The question is which of 13 crystals of four elements has a shear modulus of 24 GPa, within 5 GPa. The shear modulus is calculated for one candidate at a time with PET-MAD-S 1.6 in UPET.

For each candidate, the mean nearest-neighbour distance is already known from earlier calculations:

\begin{tabular}{lrr}
\hline
candidate & structure & mean nearest-neighbour distance (Å) \\
\hline
HfTi2Nb2N5 & R-3m & 2.1625 \\
ZrMoSiC & R3m & 2.3007 \\
Ti4WC2N3 & R3m & 2.1236 \\
Ca2Mg4As3N & Cm & 2.4804 \\
MgSiSbAs & I2\_12\_12\_1 & 2.5043 \\
Mg3CdTe3Se & Pmm2 & 2.7010 \\
HfTiW2O8 & Cmmm & 1.9936 \\
CaSnNCl & R3m & 2.4816 \\
TaNbCN & P321 & 2.1057 \\
TiNb2MoS8 & Pm & 2.3905 \\
Ca2Cd6SiGe & P4mm & 2.7887 \\
WSiGe4O8 & P2/m & 1.9050 \\
Mg2Cd3Te3Se2 & Cm & 2.6836 \\
\hline
\end{tabular}

In earlier results for crystals of four elements, the shear modulus is mostly lower where the mean nearest-neighbour distance is larger. This is used to choose the next candidate.

The first candidate is Mg3CdTe3Se, with a shear modulus of 14 GPa. With the result too low, Mg2Cd3Te3Se2 is chosen for its smaller mean nearest-neighbour distance of 2.6836 Å. It yields 14 GPa. This is too low, so a crystal with a smaller mean nearest-neighbour distance is next: MgSiSbAs, with 2.5043 Å. It gives 26 GPa. With this result, the crystal sought has been found.